Which of 13 crystals that contain sodium has a density of states near the Fermi level of 0.65 states/eV per atom, to within 0.02 states/eV per atom? To answer this, the density of states near the Fermi level is calculated for one candidate at a time, with WC in GPAW. The crystal structures had been relaxed beforehand with another method, PBEsol. The candidates, with their known mean atomic mass, are listed in the following table.

```
candidate,structure,mean atomic mass (u)
Na3In,I4/mmm,45.95
NaAg4Sb2,R-3m,99.71
Cs2NaMnF6,Fm-3m,45.77
NaCd2,cubic Laves,82.60
Na3SbAs2Cl2,Fmm2,51.43
NaW2O6,Fm-3m,54.07
NaAu2,cubic Laves,138.98
NaHg2,cubic Laves,141.39
NaAg2,cubic Laves,79.58
NaInO,P4/mmm,51.27
NaLiFe2Bi2,P4mm,93.26
NaLiFe2As2,P4mm,48.58
NaCoF3,Cmcm,27.78
```

Among crystals that contain sodium, a higher mean atomic mass has mostly gone together with a lower density of states near the Fermi level in earlier results, and this is used to choose among the candidates.

First, NaInO is calculated, giving 0.23 states/eV per atom.

The result is below the target. We therefore move to a lower mean atomic mass and take NaCoF3 (27.78 u), which gives 0.97 states/eV per atom.

Assuming a straight line through the last two results gives an estimated mean atomic mass of 37.94 u. Of the candidates still open, Cs2NaMnF6, with 45.77 u, is closest. It gives 0.49 states/eV per atom.

This brings the search to a close after three runs. The target was 0.65 states/eV per atom, and the results indicate that the wanted crystal should have a mean atomic mass between 27.78 u and 45.77 u. Since no untried candidate lies between these values, nothing further is computed. The best approach came from Cs2NaMnF6, at 0.49 states/eV per atom.